Crystals of space group Pmmn screened by band gap

We look for a band gap of 4.82 eV, within 0.09 eV, among 9 crystals of space group Pmmn. The band gap is calculated with PW91 in GPAW, one candidate at a time. Before these calculations, the structures had been relaxed with PBEsol.

Each candidate comes with a known mean atomic mass, listed here:

| candidate | mean atomic mass (u) |
|---|---|
| LiTa3O8 | 56.48 |
| NaTa3O8 | 57.82 |
| Ca2Mg2OF6 | 23.52 |
| Cs3AuGe4 | 110.78 |
| Rb3AuGe4 | 92.99 |
| Nb2O5 | 37.97 |
| Ta3CuO8 | 61.20 |
| KTa3O8 | 59.16 |
| Ta3AgO8 | 64.89 |

Earlier results for crystals of space group Pmmn link the two properties the opposite way: a higher mean atomic mass mostly comes with a smaller band gap. This holds for crystals of space group Pmmn, and we use it to guide the choice.

We start with Cs3AuGe4. The result is 0.91 eV.

This is too low, so we go to a crystal with a lower mean atomic mass. That is Ca2Mg2OF6, with 23.52 u. Its result is 4.79 eV.

Target met: Ca2Mg2OF6 comes out at 4.79 eV. In total we made two runs.